# Finding the thickness of a film with (010) faces that gives Zn2CdHgS4 (Cm) a chosen band gap

Our goal is a band gap of 2.42 eV for Zn2CdHgS4 (Cm), within 0.04 eV, and the setting we can change is the thickness of a film with (010) faces. We find it by running PBE+D3 calculations in VASP. The atomic positions and cell shapes come from an earlier relaxation with PBEsol. Only the following settings are open to us for calculations: 3.9, 5.9, 7.9 and 9.9 Å. Any answer must come from one of these.

We begin at 9.9 Å. This first run gives 1.66 eV. With 5.9 Å, the next run gives 2.05 eV. We chose this setting because the first run, made at one end of the range, gave a value that was too low, which leaves only the settings on one side.

We moved in the right direction, but not far enough. So we go on to 3.9 Å and get 2.43 eV. This is within the tolerance, so we stop. In total the search needed three runs.

The table below lists every run described above, in the order in which it was made.

```
thickness (Å)  band gap (eV)
9.9                     1.66
5.9                     2.05
3.9                     2.43
```